At which pressure does the volume per atom of Lu2Bi2AsCl (P3m1) come to 25.119 Å³, within 0.100 Å³? Calculations with PBE+D3(BJ), run in VASP 6.6.1, are used to answer this. No settings other than 0, 1, 2, 3 and 4 GPa are available for runs.

First, 3 GPa is tried, giving 25.663 Å³. The value so far is too high. Since pressure lowers the volume per atom, 4 GPa was run next. It gave 25.148 Å³. The target is reached within the tolerance, and the search is stopped.